Effect of share of Ge replaced by Si on the lattice parameter a of Li9Ge4 (P6_3/mmc)

The question is which share of Ge replaced by Si brings the lattice parameter a of Li9Ge4 (P6_3/mmc) to 4.472 Å, within 0.003 Å. It is answered with PBE in GPAW 26.7.0. The data set covers 0, 37.5, 62.5, 87.5 and 100 % and no other settings.

First run: at 87.5 %, 4.414 Å. The result is below the target. A second run at 37.5 % shows the direction. It gives 4.446 Å. The direction is right, but the step was too small. A run at 0 % gives 4.472 Å. This matches the target of 4.472 Å within the tolerance. The search stops after three runs.